We ask at which biaxial strain in the (100) plane the volume per atom of Ti2SiGe (Pmmm) reaches 15.7 Å³, within 0.1 Å³, and answer with PBE calculations in the unnamed plane-wave code. Runs are available at -2.4, -1.2, 0, +1.2 and +2.4 % and at no other setting.

A first calculation at 0 % gives 15.4 Å³. With the value too low, the study turns to the side that the physics favours, because stretching a crystal usually gives it more volume. It runs +1.2 % and obtains 15.7 Å³. With this the search reaches 15.7 Å³ within the tolerance and stops.